We ask at which strain along [001] under uniaxial stress the lattice thermal conductivity at 300 K of Al2GaP3 (I-4m2) reaches 40.3 W/(m K), within 0.1 W/(m K), and answer this with calculations using PET-OMat-S in UPET. Runs are available at -0.8, 0, +0.8 and +1.6 % and at no other settings.

A first run at 0 % returns 40.7 W/(m K). The value lies above the target. One run alone does not reveal the direction, so we try +0.8 % next and obtain 40.3 W/(m K). This meets the target of 40.3 W/(m K) within the tolerance, so no further runs are needed.